Crystals that contain gallium: a search on minimum direct gap

Which of 9 crystals that contain gallium gives a minimum direct gap of 2.886 eV? We accept results within 0.100 eV. Calculations use WC in SIESTA, one candidate at a time.

Earlier calculations cover the volume per atom of each candidate. The values are collected in this table.

| candidate | volume per atom (Å³) |
|---|---|
| Ga5As3P2 (Imm2) | 22.08 |
| GaInAsP (Pmm2) | 24.47 |
| Ga2InAs2P (P3m1) | 24.11 |
| GaIn3P4 (R3m) | 24.55 |
| Al3GaOs2 (C2) | 14.00 |
| Ga4P3F3 (Cm) | 17.18 |
| GaAlN2 (P-4m2) | 11.03 |
| SrLaGaO4 (I4mm) | 13.31 |
| GaCuO2 (P6_3/mmc) | 11.08 |

Among crystals that contain gallium, a larger volume per atom mostly goes with a smaller minimum direct gap. This comes from earlier results. It helps us pick the next candidate.

1. The search begins with GaCuO2, which gives 1.563 eV.
2. Since the value is too low, we look for a smaller volume per atom. GaAlN2 has 11.03 Å³. It gives 2.855 eV.

The result is close enough to the target. So this crystal is the one we wanted.